# The lattice parameter a of Al2FeRu (P4/mmm) as a function of pressure, with a search for a target value

The question is which pressure brings the lattice parameter a of Al2FeRu (P4/mmm) to 2.9769 Å within 0.0020 Å. I calculate this with SevenNet-0 in SevenNet 0.13.0. My calculations cover 0, 2, 4 and 6 GPa and nothing else.

Starting at 2 GPa, I get 3.0024 Å. The value so far is too high. Since pressure usually shortens the lattice parameters, I moved to 4 GPa, which gave 2.9901 Å.

A linear estimate from the last two runs puts the target near 6.1 GPa, so I run at 6 GPa, the closest available setting. It gives 2.9781 Å. With 2.9781 Å at 6 GPa, the search ends after three runs.